For HgS (zinc blende), we search for the pressure at which the shortest interatomic distance equals 2.597 Å within 0.006 Å. All runs use PBE in the unnamed code. The set of possible settings consists of -2, -1, 0, 0.9, 2.1, 4.5, 9, 15, 22.5 and 30 GPa and nothing in between.

At 0.9 GPa, the first calculation yields 2.580 Å.

The current result is too low. We use the fact that pressure usually brings the atoms closer together and choose -2 GPa as the next setting. This run gives 2.633 Å.

A straight line through the last two runs reaches the target at about -0.03 GPa. The nearest available setting, 0 GPa, gives 2.594 Å.

This matches the target 2.597 Å within the tolerance, so no further run is needed. The search uses three runs.